The aim is to identify which of 10 crystals of space group I-4m2 that contain nitrogen has a maximum zone-centre phonon frequency without LO shift of 679 cm⁻¹, within 10 cm⁻¹. The maximum zone-centre phonon frequency without LO shift is calculated for one candidate at a time, using PET-OMAD-S in UPET. For all candidates, the bulk modulus has already been calculated. The values are collected below.

```json
[
  {"candidate": "Y2AlGa2N5", "bulk modulus (GPa)": 148},
  {"candidate": "Al2InAsN2", "bulk modulus (GPa)": 118},
  {"candidate": "TaMoN", "bulk modulus (GPa)": 275},
  {"candidate": "AlCu2IN2", "bulk modulus (GPa)": 133},
  {"candidate": "B3AsN2", "bulk modulus (GPa)": 248},
  {"candidate": "InAg2IN2", "bulk modulus (GPa)": 101},
  {"candidate": "AlIn2As2N", "bulk modulus (GPa)": 77},
  {"candidate": "La3Ge2N3O4", "bulk modulus (GPa)": 202},
  {"candidate": "ScAl2In2N5", "bulk modulus (GPa)": 158},
  {"candidate": "AlGa2N3", "bulk modulus (GPa)": 185}
]
```

The selection of candidates is guided by earlier results for crystals of space group I-4m2 that contain nitrogen, in which a higher bulk modulus mostly goes with a higher maximum zone-centre phonon frequency without LO shift.

ScAl2In2N5 is taken as the first candidate. The calculated maximum zone-centre phonon frequency without LO shift is 709 cm⁻¹.

As the result is too high, a candidate with a lower bulk modulus is taken next. For Y2AlGa2N5 (148 GPa), the calculation gives 672 cm⁻¹.

The value agrees with the target of 679 cm⁻¹ within the tolerance, so this crystal is the one being looked for.